Dependence of the band gap of TaNbIn2O8 (P2) on biaxial strain in the (010) plane

At what biaxial strain in the (010) plane does the band gap of TaNbIn2O8 (P2) equal 3.418 eV to within 0.020 eV? This is determined by PBEsol calculations in GPAW 26.7.0. Runs can be performed at -2.4, -1.2, 0, +1.2 and +2.4 %, and at no other setting.

At 0 % the calculation yields 3.353 eV. Since the result lies below the target and one run fixes no direction, a further run is made at −1.2 %. It yields 3.423 eV. The tolerance is met, and no further runs are needed. The search took two runs. Exact 3.418 eV: about −1.11 %, by interpolation between runs.